This section determines, by PBEsol calculations in VASP 6.6.1, the biaxial strain in the (11-20) plane for which the density of Al2Ga3InAs6 (P3m1) is 4.850 g/cm³, within 0.007 g/cm³. The setting can take only the values -1, -0.5, 0, +0.5 and +1 %, and no others are available for calculation.

At -0.5 %, the first run yields 4.878 g/cm³. At this stage the result was too high. It is known that stretching a crystal usually lowers its density. Accordingly, the search moved to 0 %, where the calculated value was 4.846 g/cm³. As this is within the tolerance of the target value, no further runs were made. The search required two runs.